### Screening crystals that contain copper by Debye temperature

Here the search runs over crystals, not settings: 9 crystals that contain copper, each calculated in turn with MACE-MPA-0 in MACE, until one has a Debye temperature of 359.4 K within 8.0 K.

Here is the volume per atom of each candidate, as found in earlier calculations.

```json
[
  {"candidate": "LiGaNi3Cu3 (Amm2)", "volume per atom (Å³)": 11.72},
  {"candidate": "CdCu2GeTe4 (Ama2)", "volume per atom (Å³)": 30.13},
  {"candidate": "Ba2Cu2O3 (C2/m)", "volume per atom (Å³)": 21.94},
  {"candidate": "Cu4Hg2GeSnSe8 (Amm2)", "volume per atom (Å³)": 24.82},
  {"candidate": "Cu2Ru (Immm)", "volume per atom (Å³)": 12.71},
  {"candidate": "FeCu2Mo (Pmmm)", "volume per atom (Å³)": 12.94},
  {"candidate": "Cs2CuAuO2 (C2/m)", "volume per atom (Å³)": 29.09},
  {"candidate": "Ta2CuAu (Pmmm)", "volume per atom (Å³)": 16.25},
  {"candidate": "NiCu4Sn (C2)", "volume per atom (Å³)": 13.33}
]
```

Among crystals that contain copper, a larger volume per atom mostly goes with a lower Debye temperature, according to earlier results. This helps us choose.

The calculation for CdCu2GeTe4, the first candidate, gives 151.8 K.

Since the value is too low, the next candidate has a smaller volume per atom: LiGaNi3Cu3 with 11.72 Å³, giving 355.5 K.

This crystal meets the target within the tolerance, and the search ends after two runs.